Task: which of 9 single layers has an electron affinity of 5.7 eV, within 0.1 eV? We calculate the electron affinity with revPBE+D3(BJ) in CP2K, one candidate at a time. The table below shows the band gap for each candidate. These values come from earlier calculations.

```
candidate  band gap (eV)
Bi2Se3               1.0
SnS2                 1.6
CdI2                 2.5
BrO3                 0.7
CdBr2                3.4
AlN                  3.1
GeSnSe2S2            0.4
Bi2S3                1.2
Bi4Te3Se3            1.0
```

Earlier results for single layers show a pattern. Those with a larger band gap mostly have a smaller electron affinity. This guides our choice. We start with CdBr2. Its electron affinity comes out as 3.7 eV. This is too low. So we pick a crystal with a smaller band gap: CdI2, with 2.5 eV. It gives 3.7 eV. The result is too low. Next comes a crystal with a smaller band gap. We take Bi2Se3 (1.0 eV) and get 4.8 eV. Too low. We move to a smaller band gap and choose GeSnSe2S2, whose band gap is 0.4 eV. The result is 5.6 eV. This is the crystal we were looking for.